The task is to find a crystal with a band gap of 0.16 eV among 9 crystals that contain gallium. A result within 0.03 eV counts. We run LDA+SOC in GPAW 26.7.0, one candidate at a time. All structures had already been relaxed with PBE+D3(BJ). The calculations here used those structures.

We already know the mean atomic mass for every candidate. Here it is:

| candidate | mean atomic mass (u) |
|---|---|
| GaInS2 (P-6m2) | 62.2 |
| Ga2TeSe (Cm) | 86.5 |
| GaTe (R3m) | 98.7 |
| Ga3InSe3S (P3m1) | 74.1 |
| GaInSe2 (P6_3mc) | 85.6 |
| Ga3InSe2S2 (P3m1) | 68.3 |
| GaSe (R3m) | 74.3 |
| GaSe (P-6m2) | 74.3 |
| Al3Ga5S8 (P3m1) | 42.9 |

For crystals that contain gallium, past results show a trend. When the mean atomic mass is higher, the band gap is mostly smaller. We let this guide the search.

1. First up: Ga3InSe2S2. We get a band gap of 0.71 eV.
2. Too high, so the next pick has a higher mean atomic mass. That is Ga2TeSe, at 86.5 u, and it comes out at 0.00 eV.
3. Draw a straight line through the last two results. It puts the target at a mean atomic mass of about 82.4 u. Of the candidates left, GaInSe2 comes nearest, at 85.6 u. It gives 0.16 eV.

This crystal is the one we were looking for.